## Which of the crystals that contain selenium has the mean nearest-neighbour distance we want

The question is which of 12 crystals that contain selenium has a mean nearest-neighbour distance of 2.3823 Å, within 0.0300 Å. I calculated the mean nearest-neighbour distance for one candidate at a time, with PBE in CP2K.

For all candidates, the mean atomic mass is known beforehand:

```
candidate            mean atomic mass (u)
Hf3SnTeSe2S5 (Cm)                      92
MgZn3Se4 (I-42m)                       67
CdPbTeSe (P3m1)                       132
Ni2Pd2Te2SeS (P3m1)                    87
Fe2SeS (P-6m2)                         56
Zn7Se3S4 (R3m)                         59
Pb4Te2SeS (Pmm2)                      149
Ag3BSe3 (R-3c)                         82
SnPb5Se2S4 (C2/m)                     120
Pb2TeSe (P-4m2)                       155
TaNbSe5 (Amm2)                         96
ZrHf3Se8 (P-4m2)                      105
```

For crystals that contain selenium, earlier results link the two properties. Those with a higher mean atomic mass mostly have a larger mean nearest-neighbour distance. I picked candidates on that basis. I started with Fe2SeS, which gives 2.3459 Å. That is too low. So the next candidate has a higher mean atomic mass: Zn7Se3S4, at 59 u. It gives 2.3958 Å. This is the one. The search among the crystals stops here.